Which biaxial strain in the (010) plane gives HfTiSi4 (Amm2) the density we want

At what biaxial strain in the (010) plane does the density of HfTiSi4 (Amm2) come to 6.347 g/cm³, to within 0.020 g/cm³? I looked for it with PBE, run in CP2K 2026.2. The settings available to me are -3.6, -2.4, -1.2 and 0 %, and nothing in between.

At 0 %, the first result is 6.116 g/cm³. The current value is too low. The relevant fact here is that stretching a crystal usually lowers its density. Following it, the next setting is -2.4 %. That run gives 6.312 g/cm³.

The change went the right way but fell short. Going on to -3.6 % gives 6.407 g/cm³. I ran out of settings to try. The target of 6.347 g/cm³ is bracketed by -3.6 % and -2.4 %, which sit next to each other. Neither result is close enough. The best available is -2.4 %, at 6.312 g/cm³. Drawing a straight line between the two results, the target would fall at about -2.8 %.